We wanted to find the share of Al replaced by In at which the Debye temperature of AlNi (CsCl type) came to 302.6 K, within 9.0 K, and answered this with PET-OMAD-S calculations in UPET. Runs could be carried out only at 0, 33.3, 66.7 and 100 %, so the search was restricted to these settings.

The first run, at 100 %, gave 272.6 K. With the first run at the end of the available range and its result too low, every remaining candidate lay on one side. We took 66.7 % next and obtained 296.3 K. The value was within the tolerance of the target, which ended the search.